Target: a minimum optical phonon frequency of 65.16 cm⁻¹, within 4.00 cm⁻¹, among 11 crystals that contain aluminium. Each candidate is calculated in turn with PET-OMat-S in UPET 0.3.1. The table below lists the bulk modulus of each candidate, taken from earlier calculations.

| candidate | bulk modulus (GPa) |
|---|---|
| AlNiAgPt (Pmmm) | 159.8 |
| AlCuAgPt (Pmmm) | 145.6 |
| MgAl4As4Se (R3m) | 61.5 |
| Al4NiPtRu2 (R-3m) | 186.5 |
| Ba2LaAl3O9 (P-3m1) | 155.6 |
| Al2In3Sb3As2 (Imm2) | 46.1 |
| AlIn3P4 (P-43m) | 64.9 |
| Al2InSbP2 (I-4m2) | 60.8 |
| Al3CdNi12 (P4/mmm) | 173.1 |
| GaAlN2 (R3m) | 179.8 |
| Ti2AlAg (P4/mmm) | 106.8 |

Among crystals that contain aluminium, a higher bulk modulus has mostly gone with a higher minimum optical phonon frequency in earlier results, and the search uses this as a guide. MgAl4As4Se was calculated first and gives 41.99 cm⁻¹. Next, AlIn3P4, picked for its higher bulk modulus of 64.9 GPa because the last value was too low. It returns 64.18 cm⁻¹. Since this crystal fits, the search stops after two runs.